## Target density among crystals that contain strontium

To identify which of 13 crystals that contain strontium has a density of 5.224 g/cm³, within 0.100 g/cm³, candidates are calculated singly with r2SCAN in the unnamed code. The table below gives the known mean atomic mass of each candidate.

| candidate | structure | mean atomic mass (u) |
|---|---|---|
| BaSrCu6O8 | Immm | 45.89 |
| Sr2CdWO6 | Fm-3m | 56.75 |
| BaSrTi2O6 | Amm2 | 41.67 |
| SrNbAl2O6 | I-42m | 33.05 |
| Ba2SrV3O9 | P-3m1 | 43.94 |
| BaSrZr2O6 | Cmmm | 50.34 |
| SrAlSi | P-6m2 | 47.56 |
| BaSrZrSnO6 | P4/nmm | 53.09 |
| SrGeF6 | Fm-3m | 34.28 |
| Sr2ZrTiO6 | P4/mmm | 41.03 |
| SrTaNO2 | I4/mcm | 62.91 |
| Sr3Zr2O7 | I4/mmm | 46.44 |
| Sr4GeSnO8 | C2/m | 47.84 |

The choice of candidates follows a trend seen in earlier results for crystals that contain strontium, where a higher mean atomic mass mostly goes with a higher density. For BaSrZr2O6, the first candidate, the density comes out as 5.776 g/cm³. The result is too high. The next candidate, Sr3Zr2O7, has a lower mean atomic mass (46.44 u) and gives 5.157 g/cm³. The search ends here, since this crystal meets the target within the tolerance.